Using MACE-MPA-0 in MACE, we searched for the biaxial strain in the (0001) plane at which the volume per atom of Li7Mg (P-6m2) equalled 20.18 Å³ within 0.05 Å³. Runs could be carried out only at 0, +0.8, +1.6 and +2.4 %, so the search was restricted to these settings.

The first run, at 0 %, gave 20.06 Å³.

At this stage the value was too low. It is known that stretching a crystal usually gives it more volume. The search therefore continued with +0.8 %, and the result was 20.33 Å³. We found that the target of 20.18 Å³ fell between the results for 0 % and +0.8 %, which were adjacent settings. Neither was within the tolerance. The best available setting was therefore 0 %, with 20.06 Å³, and a straight line between the two results suggested about +0.36 %.